Solving for the biaxial strain in the (10-10) plane at which Ru (hcp) reaches a target mean nearest-neighbour distance

The biaxial strain in the (10-10) plane is varied for Ru (hcp). The aim is a mean nearest-neighbour distance of 2.67 Å, with a tolerance of 0.01 Å. Tblite 0.8.0 computes each run with GFN1-xTB. The available settings are -1.5, -0.75, 0, +0.75 and +1.5 %. No others can be used.

The first run is at -1.5 %. It gives 2.65 Å.

The value so far is too low. We know that stretching a crystal usually moves its atoms apart. The next setting is therefore -0.75 %. It gives 2.67 Å. The result is close enough to 2.67 Å. No further run is needed.